## Ni4SiGe3 (Pm): choosing the pressure to reach a given volume per atom

This section determines the pressure at which Ni4SiGe3 (Pm) has a volume per atom of 12.891 Å³, to within 0.030 Å³, using PBE calculations in VASP. I could run the calculations only at the following settings: 0, 1.5, 3 and 6 GPa.

A first run at 0 GPa resulted in 13.399 Å³. The last result was too high, and because pressure lowers the volume per atom, the following run used 1.5 GPa. It returned 13.258 Å³. A linear estimate from the last two results puts the target near 5.4 GPa. I used the closest available setting, 6 GPa, which gave 12.880 Å³. The result meets the target of 12.891 Å³ within the tolerance, which ended the search after three runs.